### A prescribed volume per atom for MnCoSO (Cm) and the strain along [010] under uniaxial stress required to reach it

The strain along [010] under uniaxial stress at which the volume per atom of MnCoSO (Cm) attains 13.83 Å³, to within 0.01 Å³, is to be determined. For this purpose, calculations are carried out with PBE using VASP. The settings open to calculation are restricted to -2, -1, 0, +1 and +2 %.

The first run, at +1 %, gives 13.76 Å³.

The value obtained so far is too low. Since stretching a crystal usually gives it more volume, the next run is made at +2 %, which gives 13.83 Å³.

Since this falls within the tolerance, the search is complete, two runs having been made.